The question is which of 10 crystals of three elements has a formation energy of -0.49 eV/atom, within 0.09 eV/atom. We calculate the formation energy for one candidate at a time, with LDA in Quantum ESPRESSO 7.5.

The table below lists the mean nearest-neighbour distance of each candidate, known from earlier calculations.

```
candidate,mean nearest-neighbour distance (Å)
LiAl2Pt (Heusler),2.592
HfSi2N4 (Pm),1.766
BaCd3F8 (Pm-3m),2.355
LaYO3 (P2_1/m),2.259
Si2GeN4 (P2_1/m),1.737
VW2N3 (R32),2.104
NbMoN2 (Pmm2),2.174
ZnNiPd2 (Pmm2),2.578
ZrTaSi2 (R-3m),2.567
MoTeS (P6_3mc),2.498
```

Earlier results for crystals of three elements show that those with a larger mean nearest-neighbour distance mostly have a higher formation energy. This guides the choice of the next candidate.

1. The first calculation, for MoTeS, gives -0.62 eV/atom.
2. That is too low, so a crystal with a larger mean nearest-neighbour distance is next: ZnNiPd2, with a mean nearest-neighbour distance of 2.578 Å. It gives -0.19 eV/atom.
3. Linear estimate from the last two points: a mean nearest-neighbour distance of about 2.522 Å. The closest remaining candidate is ZrTaSi2, at 2.567 Å, and it yields -0.44 eV/atom.

That meets the target of -0.49 eV/atom, so the search stops with this crystal.